Which of 10 crystals of three elements has a band gap of 2.07 eV, within 0.08 eV? Candidates are calculated one after another with HSE06+D3(BJ) in VASP. Relaxation of the crystal structures had been carried out with rev-vdW-DF2 in advance. Each candidate is listed below together with its known mean atomic mass.

\begin{tabular}{lrr}
\hline
candidate & structure & mean atomic mass (u) \\
\hline
TaMoSe4 & C2/m & 98.80 \\
GeBiTe3 & R-3 & 132.88 \\
Ga3In5S8 & Cm & 64.98 \\
GaInS2 & Cm & 62.17 \\
Ga3InS4 & Cm & 56.53 \\
SnTeSe & P-3m1 & 108.43 \\
TaSeS & R-3m & 97.33 \\
NbSeS & R-3m & 67.98 \\
Mo2SeS3 & P3m1 & 61.18 \\
Sn2SeS3 & P3m1 & 68.76 \\
\hline
\end{tabular}

Among crystals of three elements, a higher mean atomic mass has mostly been found together with a smaller band gap in earlier calculations, and the search is guided accordingly. The search starts with NbSeS, for which 0.00 eV is obtained. The result is too low. Ga3InS4, whose mean atomic mass is lower at 56.53 u, follows and gives 2.11 eV. This matches 2.07 eV within the tolerance, so the search is concluded with this crystal.